## Identifying a crystal with a prescribed ionisation energy among films with (11-20) faces

To find a crystal among 16 films with (11-20) faces whose ionisation energy equals 3.963 eV within 0.100 eV, we calculated the ionisation energy candidate by candidate using r2SCAN in VASP. The candidates and their band gap, taken from earlier calculations, are summarised in the following table.

```json
[
  {"candidate": "NaBiF4(11-20)", "crystal structure": "R-3m", "film": "4.0 Å", "band gap (eV)": 5.0},
  {"candidate": "In2AsP(11-20)", "crystal structure": "R3m", "film": "10.6 Å", "band gap (eV)": 1.2},
  {"candidate": "La2SO2(11-20)", "crystal structure": "P-3m1", "film": "8.0 Å", "band gap (eV)": 2.9},
  {"candidate": "ScGa3C3(11-20)", "crystal structure": "P-6m2", "film": "8.6 Å", "band gap (eV)": 0.5},
  {"candidate": "GaBN2(11-20)", "crystal structure": "P3m1", "film": "7.2 Å", "band gap (eV)": 2.4},
  {"candidate": "Pb2SeS(11-20)", "crystal structure": "R-3m", "film": "8.6 Å", "band gap (eV)": 1.5},
  {"candidate": "LuGaO3(11-20)", "crystal structure": "R3c", "film": "5.4 Å", "band gap (eV)": 3.2},
  {"candidate": "Al5SbAs3P(11-20)", "crystal structure": "R3m", "film": "4.0 Å", "band gap (eV)": 2.3},
  {"candidate": "Cs2O(11-20)", "crystal structure": "R-3m", "film": "18.6 Å", "band gap (eV)": 1.1},
  {"candidate": "PbTe(11-20)", "crystal structure": "NiAs type", "film": "13.5 Å", "band gap (eV)": 0.8},
  {"candidate": "NaInSe2(11-20)", "crystal structure": "R-3m", "film": "4.0 Å", "band gap (eV)": 2.7},
  {"candidate": "SnPb4Te3S2(11-20)", "crystal structure": "R-3m", "film": "4.4 Å", "band gap (eV)": 1.5},
  {"candidate": "CaZn2P2(11-20)", "crystal structure": "P-3m1", "film": "8.0 Å", "band gap (eV)": 1.6},
  {"candidate": "CaZnO2(11-20)", "crystal structure": "R-3m", "film": "6.4 Å", "band gap (eV)": 2.0},
  {"candidate": "Al2AsP(11-20)", "crystal structure": "R3m", "film": "3.9 Å", "band gap (eV)": 2.5},
  {"candidate": "Ge2TeSe(11-20)", "crystal structure": "R3m", "film": "4.1 Å", "band gap (eV)": 1.0}
]
```

Among films with (11-20) faces, earlier results indicate that a larger band gap is mostly accompanied by a higher ionisation energy. This relation was used to select the next candidate. The search started with NaBiF4(11-20), whose ionisation energy comes out as 7.036 eV. As the value lies above the target, the search continued with CaZnO2(11-20), which has a smaller band gap of 2.0 eV and gives 4.245 eV. Going by a linear estimate through the last two results, the target lies at a band gap near 1.7 eV. Among the remaining crystals, CaZn2P2(11-20) is closest with 1.6 eV, and it gives 4.353 eV. Unexpectedly in light of the rule of thumb, CaZn2P2(11-20) brings the value further from the target, implying that more than the band gap is involved. We then continued the search. As the value lies above the target, the search continued with In2AsP(11-20), which has a smaller band gap of 1.2 eV and gives 5.239 eV. The result for In2AsP(11-20) did not follow the expected trend and moved away from the target, a reminder that the band gap is not all that matters. The search went on from there. As the value lies above the target, the search continued with PbTe(11-20), which has a smaller band gap of 0.8 eV and gives 4.596 eV. This is above the target, so we turned to a crystal with a smaller band gap, namely ScGa3C3(11-20) (0.5 eV), which gives 4.008 eV. Its value matches the target of 3.963 eV within the tolerance, so this is the crystal that was sought.